I looked for the pressure that gives ZrAl3 (I4/mmm) a volume per atom of 16.1 Å³, allowing 0.1 Å³ either way. The calculations use r2SCAN in VASP. The available runs cover 0, 2, 4, 6 and 8 GPa and nothing in between.

I start at 0 GPa and get 17.2 Å³. At this point the value was too high, and it is known that pressure lowers the volume per atom. Following that, I tried 4 GPa, which gave 16.6 Å³.

The linear estimate from the last two points is 7.3 GPa. I take 8 GPa as the nearest available setting. It gives 16.1 Å³. That is within the tolerance, so I ended the search here after three runs.